To find which of 9 crystals of space group I4mm reaches a volume per atom of 24.0 Å³ within 0.3 Å³, the candidates are calculated one after another with the unnamed code at the r2SCAN level.

Listed below is the known mean atomic mass of each candidate crystal.

```json
[
  {"candidate": "Al6CoCuMo", "mean atomic mass (u)": 42.3},
  {"candidate": "Ti2MoCN2", "mean atomic mass (u)": 38.6},
  {"candidate": "NbMo2CN2", "mean atomic mass (u)": 54.1},
  {"candidate": "SrEuCuO4", "mean atomic mass (u)": 52.4},
  {"candidate": "Zr3HfSi4Se2S2", "mean atomic mass (u)": 65.5},
  {"candidate": "La4SnPb3O4", "mean atomic mass (u)": 113.3},
  {"candidate": "Y4Cu4Se3SO4", "mean atomic mass (u)": 58.9},
  {"candidate": "MnAlRe", "mean atomic mass (u)": 89.4},
  {"candidate": "HfWO5", "mean atomic mass (u)": 63.2}
]
```

The choice of candidates was guided by earlier results for crystals of space group I4mm, in which a higher mean atomic mass is mostly accompanied by a larger volume per atom. The search starts with Y4Cu4Se3SO4, for which the calculation gives 16.1 Å³. As the result falls short of the target, the search turns to a crystal with a higher mean atomic mass, namely La4SnPb3O4 (113.3 u), and obtains 24.1 Å³. The crystal thus satisfies the requirement, and the search concluded after two runs.